# Which biaxial strain in the (001) plane gives Ca3SnO (Pm-3m) the mean nearest-neighbour distance we want

So for Ca3SnO (Pm-3m), we're looking for the biaxial strain in the (001) plane where the mean nearest-neighbour distance comes out at 2.6037 Å, within 0.0010 Å. The runs are MACE-MPA-0+D3(BJ), done in MACE. We can't pick any setting we like. We can run at -1.5, -0.75, 0, +0.75 and +1.5 %, and only there.

Let's begin at -1.5 %. We get 2.5757 Å. The last value was too low. We know stretching a crystal usually moves its atoms apart. That tells us the side to search. -0.75 % is next, and it gives 2.5897 Å. Put a straight line through those two points. The target sits at roughly 0.00 %. We run 0 %, the nearest setting, and get 2.6035 Å. That is within the tolerance. We stop here.